A formation energy of -2.02 eV/atom, within 0.07 eV/atom, is the target. The 16 candidates are crystals of space group Pnnm, and each is calculated individually with PBE+U in VASP.

The volume per atom of each candidate is known from earlier calculations. The following table lists these values.

```
candidate	volume per atom (Å³)
MnHg4B2O6	16.2
Na4FeB2O6	12.6
LiGd2SiGe2	21.0
Al2Fe3O6	11.9
V2MnBe2O6	10.0
Rb2Fe6O7	14.6
Gd3In2As4	27.2
Al2Ni3O6	10.9
Mn3O4F2	11.1
K2Zn4Co2O7	13.7
K3YMn2O6	19.5
GdMn4Si2	14.0
K2Fe6O7	14.3
Gd3Au7Pt4	20.7
CoHg2F6	15.6
NaCoS2O8	13.2
```

For crystals of space group Pnnm, earlier results link volume per atom and formation energy. Those with a larger volume per atom mostly have a higher formation energy. This relation guides the choice. GdMn4Si2 is calculated first. The result is -0.43 eV/atom. Since the result is too high, Al2Ni3O6 is chosen next for its smaller volume per atom of 10.9 Å³. It yields -2.05 eV/atom. The target was -2.02 eV/atom, and this result lies within the tolerance. This crystal is therefore the one that was sought.